The biaxial strain in the (0001) plane is sought at which the strain normal to the plane of GaIn3Se3S (P3m1) reaches -2.106 %, within 0.200 %. This is answered by calculations with PET-MAD-S 1.6+D3(BJ) in UPET. Runs are possible only at -3, -1.5, +1.5 and +3 %.

A first run at -3 % gives 1.630 %. -1.5 % is chosen next. The reason is that the current value is too high and a crystal that is stretched in a plane usually gets thinner across it. The run at -1.5 % gives 0.875 %.

By a linear estimate, about +4.4 % is needed. This is rounded to +3 %. There, -2.026 % is obtained. This lies within the tolerance of the target. The search is finished after three runs.

The following table shows all runs described so far. Earlier runs are placed first.

\begin{tabular}{lr}
\hline
strain (\%) & normal strain (\%) \\
\hline
-3 & 1.630 \\
-1.5 & 0.875 \\
3 & -2.026 \\
\hline
\end{tabular}